**The electron mean free path at 300 K of Ni3Sn2S2 (R-3m) as a function of strain along [0001] under uniaxial stress**

The aim was to find the strain along [0001] under uniaxial stress at which Ni3Sn2S2 (R-3m) has an electron mean free path at 300 K of 4.92 nm, to within 0.07 nm, using PBEsol calculations in the unnamed plane-wave code. The available runs are restricted to -2.4, -1.2, 0, +1.2 and +2.4 %, and intermediate settings were not computed.

At +1.2 %, the starting point, the result is 5.42 nm.

As the result is too high and the direction is not yet known, a second run at 0 % followed, giving 5.84 nm.

The last two runs, joined by a straight line, suggest roughly +2.6 %, and the nearest setting we could use, +2.4 %, yields 4.96 nm.

This lies within the tolerance around the target of 4.92 nm, so the search ends after three runs.

Taken together, the runs described above are shown in the table below in the sequence in which they were done.

| strain (%) | electron mean free path at 300 K (nm) |
|---|---|
| 1.2 | 5.42 |
| 0 | 5.84 |
| 2.4 | 4.96 |